Using revTPSS in VASP, the band gap is calculated for one candidate after another, in order to find which of 11 crystals that contain gallium reaches 2.60 eV within 0.20 eV. Before these calculations, the structures were relaxed with r2SCAN.

The mean atomic mass is known for every candidate and is given in the following table.

| candidate | structure | mean atomic mass (u) |
|---|---|---|
| GaInSbN | P3m1 | 80 |
| GaSi | I-4m2 | 49 |
| Ga6O | R-3m | 62 |
| GaPO4 | I-4 | 27 |
| Ga4Sb2PN | R3m | 71 |
| Zn2AlGa3O8 | R-3m | 35 |
| AlGa4Sb5 | Imm2 | 91 |
| BaGaBO4 | Pnma | 40 |
| Al3Ga2InSb6 | Pm | 89 |
| ScGa2InSe6 | P-3m1 | 77 |
| Ga2O3 | Ia-3 | 37 |

The choice is guided by earlier results for crystals that contain gallium: where the mean atomic mass is higher, the band gap mostly takes a smaller value.

For Zn2AlGa3O8, the first candidate, the calculation gives 2.87 eV. As the value exceeds the target, the next candidate should have a higher mean atomic mass. This is Ga2O3, at 37 u, which gives 2.54 eV. This lies within the tolerance, and the crystal is accordingly the one sought.